Which of 10 crystals of space group Cmmm has a longitudinal speed of sound of 6.826 km/s, within 0.070 km/s? The longitudinal speed of sound is calculated with SevenNet-0 in SevenNet 0.13.0, one candidate at a time. The table lists the mean nearest-neighbour distance of each candidate, as obtained in earlier calculations.

| candidate | mean nearest-neighbour distance (Å) |
|---|---|
| Fe2CoPt | 2.5792 |
| Ni3RuSi8 | 2.3628 |
| Al6CoNiRu4 | 2.5420 |
| YRu2ReSi2 | 2.5696 |
| CrWSi4 | 2.5489 |
| YNbO4 | 2.0547 |
| Mn2Ni9Pt | 2.4750 |
| Sr3TiRu2O9 | 2.1289 |
| Sr2Ca4GeSnO2 | 2.6275 |
| ThWB4 | 2.0588 |

The choice is guided by earlier results for crystals of space group Cmmm: where the mean nearest-neighbour distance is larger, the longitudinal speed of sound is mostly lower. The first candidate is CrWSi4, with a longitudinal speed of sound of 6.559 km/s. Too low, hence a smaller mean nearest-neighbour distance. Al6CoNiRu4, at 2.5420 Å, gives 5.781 km/s. With Al6CoNiRu4, the result moves away from the target despite its mean nearest-neighbour distance. The search proceeds. To bring the value up, Sr3TiRu2O9 with a smaller mean nearest-neighbour distance (2.1289 Å) is calculated next: 6.459 km/s. Too low. Next is YNbO4, whose mean nearest-neighbour distance is smaller at 2.0547 Å, giving 6.851 km/s. This crystal meets the target 6.826 km/s within the tolerance and ends the search after four runs.